**The maximum zone-centre phonon frequency without LO shift across crystals of space group P4_2/mnm and how to locate a target value**

We have 11 crystals of space group P4_2/mnm and want one with a maximum zone-centre phonon frequency without LO shift of 366.0 cm⁻¹, give or take 20.0 cm⁻¹. The maximum zone-centre phonon frequency without LO shift is calculated with r2SCAN, using the unnamed plane-wave code, for one crystal at a time.

For each candidate, the mean nearest-neighbour distance is known from previous calculations. We list these values first.

| candidate | mean nearest-neighbour distance (Å) |
|---|---|
| In2MoO6 | 1.966 |
| MgS | 2.431 |
| TiS2 | 2.369 |
| ZrO2 | 2.105 |
| MoO2 | 1.998 |
| TiSe2 | 2.492 |
| WO2 | 1.964 |
| MgO | 1.951 |
| MgTe | 2.782 |
| CdF2 | 2.213 |
| ZnF2 | 2.017 |

For crystals of space group P4_2/mnm, earlier results give a useful rule: the mean nearest-neighbour distance and the maximum zone-centre phonon frequency without LO shift mostly move in opposite directions, so a larger mean nearest-neighbour distance points to a lower maximum zone-centre phonon frequency without LO shift. We let this guide the search.

For TiS2, our first candidate, the calculation gives 403.9 cm⁻¹.

To bring the result down, we pick a crystal with a larger mean nearest-neighbour distance, namely MgS at 2.431 Å. The calculation gives 368.0 cm⁻¹.

That is within the tolerance, so this crystal is the one we wanted.